Using LDA in VASP, we search for the pressure that gives LiScS2 (R-3m) a band gap of 0.906 eV, within a tolerance of 0.020 eV. The crystal structures had been relaxed beforehand, using PBEsol. Calculations can be done at 0, 2, 4 and 8 GPa and at no other settings.

At 0 GPa, the first result is 1.264 eV. We started at the edge of the range and landed too high. From here the search can only go one way, so we try 4 GPa. This gives 1.107 eV. A linear estimate from the last two points puts the target near 9.1 GPa, so we run at 8 GPa, the closest setting, and get 0.913 eV. This lands close enough to 0.906 eV, and we stop.